### Finding the biaxial strain in the (001) plane at which Al3In2As5 (C2) reaches a target mean nearest-neighbour distance

The mean nearest-neighbour distance of Al3In2As5 (C2) depends on the biaxial strain in the (001) plane. Using SevenNet-l3i5+D3(BJ) in SevenNet, we search for the setting that brings it to 2.486 Å, within 0.002 Å. Calculations can be carried out only at the following settings: -2, -1, 0, +1 and +2 %.

A first calculation is made at 0 %. The result is 2.497 Å. It is known that stretching a crystal usually moves its atoms apart. With the present value too high, the search therefore continues with -1 %, and the result is 2.487 Å. With this value the target of 2.486 Å is met within the tolerance, and the search is finished.